### Finding the pressure that gives GaRu (CsCl type) the wanted volume per atom

The target is a volume per atom of 13.03 Å³ for GaRu (CsCl type), within 0.02 Å³, and the setting to be found is the pressure. All runs use PBEsol in the unnamed code. Calculations can be run only at the following settings: 0, 1.5, 3, 4.5 and 6 GPa.

The search begins at 0 GPa. The result is 13.36 Å³. The value so far is too high. Since pressure lowers the volume per atom, the next run moves to 1.5 GPa, which gives 13.27 Å³. A linear estimate from the last two runs puts the target at about 5.5 GPa. We run the nearest available setting, 6 GPa, and get 13.03 Å³. That is within the accepted range of the target, so the search finishes here.